For RbAgI2 (P-3m1), the change in volume per atom should reach -6.81 %, within 0.40 %. The task is to find the pressure at which this happens. Each run is a WC calculation in SIESTA 5.4.2. We were limited to runs at 1, 2, 3 and 4 GPa.

A first run is made at 1 GPa. It gives -3.81 %. A value above the target at the end of the range leaves only one direction open. The run with 3 GPa comes next and gives -9.53 %.

A linear estimate from the last two runs puts the target near 2.0 GPa. The closest setting I can use is 2 GPa. The result there is -6.89 %. The target of -6.81 % is met within the tolerance. The search took three runs.